The exercise asked which of 10 crystals of space group Cm had a maximum zone-centre phonon frequency without LO shift of 657 cm⁻¹, within 20 cm⁻¹. The maximum zone-centre phonon frequency without LO shift was calculated with MACE-MPA-0 in MACE, one candidate at a time. Each candidate's volume per atom had been calculated earlier. The values were as follows.

| candidate | volume per atom (Å³) |
|---|---|
| AlSbAsP | 25.24 |
| TaNb2CoRu8 | 14.73 |
| Al4SbAs3 | 24.81 |
| Cu2HgSiTe3Se | 27.66 |
| ScGa5N6 | 12.07 |
| AlGa3O6 | 10.54 |
| AlGa2In3Sb6 | 32.84 |
| MgZn2CdS4 | 22.37 |
| Al2InAs3 | 25.32 |
| ZnSnO3 | 13.11 |

The choice was guided by earlier results for crystals of space group Cm: among them, a larger volume per atom mostly came with a lower maximum zone-centre phonon frequency without LO shift.

A first run was made for Cu2HgSiTe3Se, giving 330 cm⁻¹.

Since the value was below the target, the search moved to a smaller volume per atom with TaNb2CoRu8, at 14.73 Å³, which gave 201 cm⁻¹.

Contrary to the rule of thumb, the value for TaNb2CoRu8 lay further from the target, which showed that volume per atom alone did not decide the outcome. We continued. Since the value was below the target, the search moved to a smaller volume per atom with AlGa3O6, at 10.54 Å³, which gave 729 cm⁻¹.

A straight line through the last two results put the target at a volume per atom of about 11.11 Å³. Of the remaining candidates, ScGa5N6 came nearest, at 12.07 Å³, and gave 669 cm⁻¹.

This crystal fell within the tolerance, so the search was complete after four runs.